### The biaxial strain in the (0001) plane at which BiBr3 (P6_322) attains a chosen mean nearest-neighbour distance

Using UPET with PET-OMat-S+D3(BJ), we looked for the biaxial strain in the (0001) plane at which BiBr3 (P6_322) attains a mean nearest-neighbour distance of 2.865 Å, accepting results within 0.001 Å. Runs are available at -4.5, -3, -1.5 and 0 % and at no other settings.

The first run, at 0 %, gives 2.878 Å.

The value so far is too high. Since stretching a crystal usually moves its atoms apart, the next run moved to -3 %, which gave 2.865 Å.

The result falls within the tolerance, so this setting is the one we keep.